**A screen of crystals of three elements for a chosen transverse speed of sound**

Which of 11 crystals of three elements has a transverse speed of sound of 1.54 km/s, within 0.08 km/s? The transverse speed of sound is calculated for one candidate at a time with MACE-MPA-0 in MACE. Earlier calculations provide the volume per atom for every candidate. These values are collected below.

| candidate | structure | volume per atom (Å³) |
|---|---|---|
| Sn3PbS4 | R-3m | 25.64 |
| Cd3PbTe4 | Pm-3m | 30.63 |
| Mg2Zn5O7 | R3m | 12.36 |
| ZrHfAl6 | Cmcm | 17.03 |
| AlAg6Sn | Pmm2 | 18.30 |
| LaNbC2 | P4/mmm | 14.90 |
| In3SbN2 | Imm2 | 20.61 |
| CaHfSi2 | Amm2 | 19.34 |
| TiTaSi | Pnma | 16.12 |
| PdPtS2 | P2/m | 19.19 |
| TaNbP2 | Cm | 15.47 |

For crystals of three elements, earlier results indicate that the transverse speed of sound is mostly lower when the volume per atom is larger. The search makes use of this.

1. A first calculation for TiTaSi yields 3.28 km/s.
2. This is too high, so a crystal with a larger volume per atom comes next: Cd3PbTe4, whose volume per atom is 30.63 Å³. It gives 1.60 km/s.

This value agrees with the target of 1.54 km/s within the tolerance, so this crystal is the one looked for.